Which biaxial strain in the (110) plane gives MgGa2GeN4 (I-4) a volume per atom of 12.054 Å³, within 0.040 Å³? To find out, we calculate the volume per atom with PBEsol in VASP 6.6.1 at several settings. Only the settings -1.5, 0, +1.5 and +3 % are open to calculation, and no values in between can be tried.

Our first calculation is made at 0 %. It gives 11.523 Å³. So far the value is too low. Physics gives a clear hint here: stretching a crystal usually gives it more volume. Following that hint, we move to +1.5 % and obtain 11.778 Å³. Drawing a straight line through the last two results, we expect the target at roughly +3.1 %. We run at +3 %, the closest available setting, and obtain 12.047 Å³. This is within the tolerance, and the search ends here after three runs.